**Screening of crystals of space group Fm-3m for a target density**

The search covers 9 crystals of space group Fm-3m, with the aim of finding a density of 2.925 g/cm³ (tolerance 0.300 g/cm³). Candidates were calculated one after another with PBE in VASP 6.6.1.

The candidates and their known values of mean atomic mass are given in the table below.

| candidate | mean atomic mass (u) |
|---|---|
| AuI3 | 144 |
| Rb2ScCdC6N6 | 30 |
| Be3Mo | 31 |
| Pt3Br | 166 |
| NbRu3 | 99 |
| Si6B | 26 |
| Nb3C | 73 |
| Rb2MgGaC6N6 | 26 |
| Ba2MgAlC6N6 | 30 |

Earlier results for crystals of space group Fm-3m show that those with a higher mean atomic mass mostly have a higher density. This trend guided the choice of candidates.

The search starts with Be3Mo, which gives 5.020 g/cm³. To lower the result, a candidate with a lower mean atomic mass was selected: Si6B, with 26 u. It gives 3.076 g/cm³. This crystal meets the criterion, and the search stops here.